# Tuning the band gap of CaF2 (fluorite) through the biaxial strain in the (001) plane

The aim of this part of the work was to locate the biaxial strain in the (001) plane for which the band gap of CaF2 (fluorite) equals 9.29 eV within a tolerance of 0.03 eV. The calculations were carried out with HSE06@PBE in GPAW 26.7.0. The crystal structures used in these calculations had been relaxed beforehand with PBEsol. Since runs are possible only at 0, +1.5, +3 and +4.5 %, the answer is restricted to these values.

An initial calculation at 0 % yields 9.48 eV. With the first run at the edge of the range giving too high a value, the search could continue in one direction only, and the run at +3 % then gave 9.04 eV.

A straight line through the last two results reaches the target at about +1.3 %. The nearest available setting is +1.5 %, which gives 9.27 eV. This value lies within the tolerance, so the search was complete after three runs.